Screening crystals that contain arsenic for a chosen maximum zone-centre phonon frequency without LO shift

The target is a maximum zone-centre phonon frequency without LO shift of 429.1 cm⁻¹, within 10.0 cm⁻¹, among 11 crystals that contain arsenic. Each candidate is calculated separately with PET-MAD-S 1.6 in UPET.

Known values of mean nearest-neighbour distance from earlier calculations:

| candidate | structure | mean nearest-neighbour distance (Å) |
|---|---|---|
| La3Pt3As4 | I-43d | 2.76 |
| Al3GaInAs5 | R3m | 2.47 |
| Ga2InSb2As | Imm2 | 2.61 |
| In3AsPN | P3m1 | 2.37 |
| Ga2BSb2As | I-4m2 | 2.47 |
| BeSn2PbAs4 | I-4 | 2.46 |
| Al7Sb2As4P | R3m | 2.47 |
| TaNb3As2P2 | Pmm2 | 2.57 |
| GaIn6As5N2 | R3m | 2.40 |
| TaNb3As2N2 | Cm | 2.35 |
| YAs | rock salt | 2.91 |

In earlier results for crystals that contain arsenic, mean nearest-neighbour distance and maximum zone-centre phonon frequency without LO shift mostly move in opposite directions, a larger mean nearest-neighbour distance coming with lower values of maximum zone-centre phonon frequency without LO shift. The next candidate is chosen accordingly. The search starts with La3Pt3As4: 169.9 cm⁻¹. That is too low, so a crystal with a smaller mean nearest-neighbour distance comes next: In3AsPN, with 2.37 Å. It gives 513.0 cm⁻¹. The value is too high, so Al3GaInAs5 is tried next for its larger mean nearest-neighbour distance of 2.47 Å. It gives 380.1 cm⁻¹. Linear estimate from the last two results: a mean nearest-neighbour distance of about 2.43 Å. Next is BeSn2PbAs4, nearest at 2.46 Å, giving 432.9 cm⁻¹. This crystal is the one looked for, found after four runs.